Finding the wanted formation energy among crystals that contain gallium

Among 13 crystals that contain gallium, I look for one with a formation energy of -0.4127 eV/atom, within 0.0300 eV/atom, calculating one candidate at a time with PET-MAD-S 1.6 in UPET. Here is the mean nearest-neighbour distance for each candidate, as known from earlier calculations.

| candidate | structure | mean nearest-neighbour distance (Å) |
|---|---|---|
| Ga6As5P | Cm | 2.4251 |
| GaAlAs2 | F-43m | 2.4571 |
| GaInSbAs | Cm | 2.5657 |
| Ga2In2As3P | R3m | 2.4878 |
| Al2Ga3In3N8 | Cm | 1.9597 |
| HfZn3Ga3 | R-3m | 2.7676 |
| GaInBi2 | P3m1 | 2.7983 |
| Al5Ga2InSb2As6 | Pm | 2.4934 |
| Th3AlGa2Rh3 | Amm2 | 2.7831 |
| ScGaN2 | P2/m | 2.1417 |
| Al3Ga2As2P3 | R3m | 2.3884 |
| Ga4AsN3 | P3m1 | 2.0085 |
| Al2Ga4SbAs5 | Pm | 2.4686 |

I let earlier results for crystals that contain gallium guide the choice. In those, the formation energy is mostly higher where the mean nearest-neighbour distance is larger. The first candidate is Ga6As5P, with a formation energy of -0.4522 eV/atom. That is too low, so I take a crystal with a larger mean nearest-neighbour distance next: Al2Ga4SbAs5, whose mean nearest-neighbour distance is 2.4686 Å. It gives -0.4250 eV/atom. That is within the tolerance, so this is the crystal the search was for.